The target is a band gap of 1.13 eV, within 0.10 eV, and the candidates are 14 crystals of three elements. Calculations with G0W0@PBE in ABINIT 10.8.3 are run for one of them at a time. The structures used here were not relaxed with the same method. They had been relaxed earlier with PBEsol.

Each candidate's mean atomic mass is known in advance. Here they are.

| candidate | structure | mean atomic mass (u) |
|---|---|---|
| ScAlN2 | R-3m | 24.99 |
| CsK2Sb | Heusler | 83.22 |
| Cs4PCl | P-6m2 | 99.68 |
| YInO3 | P3m1 | 50.34 |
| YScO3 | P3m1 | 36.37 |
| BaSr2O3 | P-3m1 | 60.09 |
| GaAlN2 | P-6m2 | 31.18 |
| SrZrO3 | cubic perovskite | 45.37 |
| Al2GaN3 | P-3m1 | 27.62 |
| TaCoSn | half-Heusler | 119.53 |
| TiCoAs | half-Heusler | 60.57 |
| CsRbH2 | P4/mmm | 55.10 |
| CaMg2N2 | P-3m1 | 23.34 |
| SrHfS3 | cubic perovskite | 72.46 |

We are guided by earlier results for crystals of three elements, in which those with a higher mean atomic mass mostly show a smaller band gap.

1. For SrHfS3, the first candidate, the band gap is 1.37 eV.
2. Too high. The next candidate, CsK2Sb, has a higher mean atomic mass of 83.22 u and gives 1.86 eV.
3. Contrary to the rule of thumb, CsK2Sb took us further from the target. The mean atomic mass alone does not decide the outcome, and we carry on. We are above the target, so we move to a higher mean atomic mass and take Cs4PCl (99.68 u). The result is 1.10 eV.

This is the crystal we were looking for, and the search ends here.